### Search for a target band gap among crystals with the zinc-blende structure

For 13 crystals with the zinc-blende structure, the question is which one reaches a band gap of 2.305 eV within 0.200 eV. One candidate after another is calculated with HSEsol, using VASP. The calculations start from structures previously relaxed with PBEsol.

Listed below is the mean atomic mass of each candidate, known before the search.

```
candidate,mean atomic mass (u)
MgSe,52
BSb,66
BiAs,142
TlAs,140
BAs,43
HgSe,140
ZnS,49
GaP,50
ZnSe,72
CuBr,72
CdSe,96
BeS,21
BN,12
```

Among crystals with the zinc-blende structure, a higher mean atomic mass has mostly gone with a smaller band gap in earlier results. The choice of candidate follows this.

First in line is BN. Its calculated band gap is 5.703 eV. The value is above the target. Moving to a higher mean atomic mass, the search turns to CdSe (96 u), which gives 1.440 eV. Because the last result is too low, ZnSe is chosen next for its lower mean atomic mass, 72 u. It yields 2.372 eV. In total three runs were needed to find the crystal that was looked for.